### The mean nearest-neighbour distance of Ti3Ta5C4 (P3m1) as a function of the strain along [0001] under uniaxial stress

The question here is which strain along [0001] under uniaxial stress brings the mean nearest-neighbour distance of Ti3Ta5C4 (P3m1) to 2.271 Å within 0.001 Å, and we address it with PBEsol in GPAW 26.7.0. Only the settings -1.5, -1, -0.5 and 0 % were available for the calculations, and any answer must be drawn from them.

We begin at -1 %, which yields 2.273 Å.

The value so far was too high. Because stretching a crystal usually moves its atoms apart, the next run used -1.5 %, which gave 2.271 Å. The result falls within the tolerance, which ends the search after two runs.